Among 12 crystals that contain gallium, we seek one whose maximum zone-centre phonon frequency without LO shift equals 348.51 cm⁻¹ within 20.00 cm⁻¹, evaluating the candidates one after another with SevenNet-l3i5 in SevenNet 0.13.0. Each candidate's mean atomic mass, already known, appears in the table below.

```
candidate            mean atomic mass (u)
Sc2GaInO6 (P-6m2)                      37
Ga3In2P5 (R3m)                         59
HfGa6W (C2/m)                          98
Sc2GaAs2P (P-6m2)                      57
Al2Ga3InP6 (Pm)                        47
MnGaInO4 (R3m)                         43
Mg2GaNi3 (R-3m)                        49
ScGaN2 (P-4m2)                         36
YGaSi (P-62m)                          62
HfGa2Cu2SnO8 (Imm2)                    49
Ga6FeMo (C2/m)                         71
Ga6Si2B (P-62m)                        54
```

Previous results for crystals that contain gallium suggest that their maximum zone-centre phonon frequency without LO shift mostly falls as the mean atomic mass rises, being lower where the mean atomic mass is higher. This relation guided which candidates were tried.

The first candidate is ScGaN2, whose maximum zone-centre phonon frequency without LO shift comes out as 614.26 cm⁻¹. This is too high, so a crystal with a higher mean atomic mass comes next: Ga3In2P5, whose mean atomic mass is 59 u. It gives 344.46 cm⁻¹. Its value matches the target of 348.51 cm⁻¹ within the tolerance, so this crystal is the one the search was looking for.